# Adjusting the share of Ge replaced by Si to obtain the required lattice parameter b in TiVGe2 (Pmm2)

The question addressed here is which share of Ge replaced by Si gives TiVGe2 (Pmm2) a lattice parameter b of 4.119 Å, to within 0.004 Å. Runs are carried out with PBE in CP2K. The available runs are restricted to 0, 25, 50, 75 and 100 %.

The first run, at 100 %, gives 4.070 Å.

The first run was made at one end of the range of settings, and its value came out too low. Only settings on one side of it therefore remain, so 50 % was run next, giving 4.101 Å.

The last two points, joined by a straight line, meet the target at around 21 %. Taking the nearest available setting, 25 %, the result is 4.121 Å.

This is within tolerance of the target, so the search ends here.